The aim is to find the biaxial strain in the (100) plane at which the density of Sb2O5 (P2_1/c) reaches 6.74 g/cm³, to within 0.01 g/cm³. Calculations with PET-MAD-S 1.6 in UPET 0.3.1 are used for this. No settings other than -1.6, -0.8, 0, +0.8 and +1.6 % are available for calculation.

Starting at 0 % gives 6.68 g/cm³. -0.8 % is chosen next because the value is too low and stretching a crystal usually lowers its density. It gives 6.74 g/cm³. The result is close enough to the target, and no further runs are needed.